Goal: a band gap of 0.20 eV (within 0.03 eV) for B3AsN2 (I-4m2), reached by changing the strain along [100] under uniaxial stress. Calculations were done with PBEsol in VASP. Runs were only possible at -3, -2, -1 and 0 %.

The first run, at 0 %, gave 0.59 eV.

After the first run at the end of the range gave too high a value, the only settings left were on one side of it. We ran -1 % next. The result was 0.43 eV.

A linear estimate from the last two runs gave about -2.4 %. At -2 %, the nearest available setting, the result was 0.20 eV.

The value was within the tolerance, so we stopped after three runs.